Using PBE+D3(BJ) in GPAW, we determine at which biaxial strain in the (0001) plane the density of NbWSeS3 (P3m1) comes to 7.057 g/cm³, within 0.020 g/cm³. Keep in mind that runs exist only for -2.4, -1.6, -0.8 and 0 %, so the answer must be one of these settings.

We begin at 0 %, where the calculation gives 6.744 g/cm³.

The value so far is too low. Since stretching a crystal usually lowers its density, the next setting to try is −1.6 %, which gives 6.945 g/cm³.

A straight line through the last two runs reaches the target at about −2.49 %. The nearest available setting is −2.4 %, which gives 7.047 g/cm³.

This is within the tolerance, so the search ends here.